We determine the biaxial strain in the (0001) plane at which the mean nearest-neighbour distance of Zn3SeS2 (P3m1) reaches 2.412 Å to within 0.001 Å, using optB88-vdW calculations performed with SIESTA 5.4.2. Calculations could be carried out only at 0, +1.5, +3 and +4.5 %.

The first run, at +3 %, gives 2.408 Å.

The value obtained so far is too low. Since stretching a crystal usually moves its atoms apart, the next run used +4.5 %, which gave 2.412 Å. With this result inside the tolerance, the search is complete after two runs in total.